At which strain along [001] under uniaxial stress does the transverse strain of Cd4SiSnO8 (I-4) reach -0.57 %, within 0.06 %? We answer this with PBEsol calculations in VASP. The calculations are limited to a fixed set of settings, namely -1.5, -0.75, +0.75 and +1.5 %.

The first run, at -1.5 %, gives 0.57 %.

So far the value is too high. Since a crystal that is stretched in one direction usually shrinks across it, the next run moves to the side that this points to, with -0.75 %, and gives 0.28 %.

A linear estimate through the two most recent results points to about +1.45 %. At +1.5 %, the nearest setting available, we get -0.58 %.

This is close enough to the target of -0.57 %, within the tolerance, and the search ends after three runs.